We seek, among 11 crystals of space group Fmmm, a crystal whose net spin moment per atom equals 0.29 μB to within 0.06 μB, calculating the net spin moment per atom of each candidate in turn with SIESTA using PBE. Before these calculations, all structures were relaxed using PBEsol.

Previous calculations have established the density of states near the Fermi level for each candidate, and the table that follows gathers these results.

| candidate | DOS within 0.2 eV of the Fermi level (states/eV per atom) |
|---|---|
| FeCoB | 0.72 |
| FeNi | 0.83 |
| Fe2Co3Pt3 | 0.82 |
| MnFe2Co2 | 1.12 |
| NbMnB | 0.73 |
| MnGa2Hg2 | 0.45 |
| FeNiB | 0.77 |
| VMnB | 0.88 |
| MnFe2 | 1.09 |
| Fe2Co3Ni3 | 0.81 |
| Fe2Co3Pd3 | 0.82 |

Since earlier results for crystals of space group Fmmm show that those with a higher density of states near the Fermi level mostly have a larger net spin moment per atom, the density of states near the Fermi level of each candidate offered a guide to where its net spin moment per atom would lie.

The search starts with Fe2Co3Pd3, for which the calculation gives 1.50 μB.

As the result exceeds the target, the search turns to a crystal with a lower density of states near the Fermi level, namely MnGa2Hg2 (0.45 states/eV per atom), and obtains 0.25 μB.

This crystal is therefore the one that was sought, and the search ended there.